An elastic constant C11 of 207.1 GPa, within 5.0 GPa, is wanted from one of 9 crystals that contain bismuth. Calculations with SevenNet-0 in SevenNet test the candidates one after another. From earlier calculations, the candidates have these formation energies:

```
candidate          formation energy (eV/atom)
InNi2CuBi (P3m1)                         0.01
Th2BiPTe2 (P-4m2)                       -1.01
Na6BiAs (P-6m2)                         -0.39
CuBiO3 (R-3c)                           -0.81
RbLi2BiI6 (Fm-3m)                       -0.76
Bi2O3 (P-3m1)                           -1.20
Li2TaBiO6 (R3)                          -1.97
Mg3Bi2 (P-3m1)                          -0.18
ScAlBi2O6 (R3)                          -2.26
```

In crystals that contain bismuth, a higher formation energy tends to come with a lower elastic constant C11. Earlier results show this, and it steers the next pick.

Starting with Bi2O3, we obtain 156.4 GPa.

That is too low. So we take a crystal with a lower formation energy: Li2TaBiO6, at -1.97 eV/atom. It gives 161.8 GPa.

This lies below the target. We move to a lower formation energy and pick ScAlBi2O6 (-2.26 eV/atom). It gives 206.6 GPa.

This crystal fits. No further candidate is needed.